Among 12 crystals with the Heusler structure, we look for one with a density of 8.61 g/cm³, within 0.20 g/cm³. Each candidate is calculated in turn with PET-OMat-S in UPET.

For every candidate, the mean atomic mass is known in advance:

| candidate | mean atomic mass (u) |
|---|---|
| MnGaCo2 | 60.63 |
| TaV2W | 116.67 |
| Li2GaSb | 51.34 |
| MgZn2Au | 88.01 |
| Ni2WSb | 105.75 |
| TiFe2Sn | 69.57 |
| Ni2AgSn | 85.99 |
| ScInPd2 | 93.15 |
| LiAlAg2 | 62.42 |
| Li2LaPb | 90.00 |
| FeRu2Sn | 94.17 |
| VGaCo2 | 59.63 |

For crystals with the Heusler structure, previous calculations show a trend: the mean atomic mass and the density mostly rise together. A higher mean atomic mass therefore suggests a higher density.

First comes Li2LaPb, whose density is 6.59 g/cm³. The result is below the target. We turn to Ni2WSb, whose mean atomic mass is higher at 105.75 u, and obtain 12.12 g/cm³. Based on a straight line through the last two values, the target lies at a mean atomic mass of approximately 95.75 u. The closest candidate not yet calculated is FeRu2Sn, at 94.17 u, and its result is 10.35 g/cm³. This is too high, so a crystal with a lower mean atomic mass is next: ScInPd2, with 93.15 u. It gives 8.66 g/cm³. This result lies within the tolerance, which identifies the crystal being searched for.